### On the choice of pressure for a given lattice parameter c of Pr2MgSnO6 (P4/mmm)

The question addressed is which pressure brings the lattice parameter c of Pr2MgSnO6 (P4/mmm) to 7.9897 Å, within 0.0090 Å. Answers are obtained from PET-OMat-S calculations carried out in UPET. Calculations are available only at the following settings: 0, 2.5, 5 and 10 GPa.

At 0 GPa, the initial calculation yields 8.0870 Å. So far the value is too high. It is known that pressure usually shortens the lattice parameters. The search therefore moves to 2.5 GPa, and the result is 8.0390 Å. A linear estimate from the last two runs places the target near 5.1 GPa. The closest setting available is 5 GPa, which yields 7.9945 Å. With this result inside the tolerance, the search is complete after three runs.

For reference, all runs discussed so far are collected below, in chronological order.

| pressure (GPa) | c (Å) |
|---|---|
| 0 | 8.0870 |
| 2.5 | 8.0390 |
| 5 | 7.9945 |